### Determination of the biaxial strain in the (001) plane that sets the band gap of Si2GeO6 (C2)

Target: a band gap of 4.660 eV for Si2GeO6 (C2), within 0.008 eV. Parameter: biaxial strain in the (001) plane. Method: PBEsol in VASP. Only the settings -2.4, -1.2, 0, +1.2 and +2.4 % can be run.

The search starts at 0 %, with a result of 4.678 eV. The value is too high, and the direction of change is not yet known, so a second run is made at −1.2 %, giving 4.713 eV. The result moved away from the target. A run on the opposite side, at +1.2 %, yields 4.638 eV. Of the available settings, 0 % and +1.2 % are neighbours whose results lie on either side of the target of 4.660 eV, both outside the tolerance. 0 % gives the closest value, 4.678 eV. The target would be reached at about +0.5 % on a straight line between the two results.